At which biaxial strain in its plane does the band gap of Bi2Te3 (single layer) reach 0.848 eV, within 0.009 eV? We answer this with PBEsol calculations in GPAW 26.7.0. Only the settings -1, -0.5, 0, +0.5 and +1 % are available for runs.

Starting at 0 %, the result is 0.948 eV. That is too high, and one run does not show which way to go, so a second run is made at -0.5 %. It gives 1.000 eV.

A linear estimate from the last two points puts the target near +0.96 %. We run at +1 %, the closest setting, and get 0.848 eV. This is within the tolerance, so the search ends.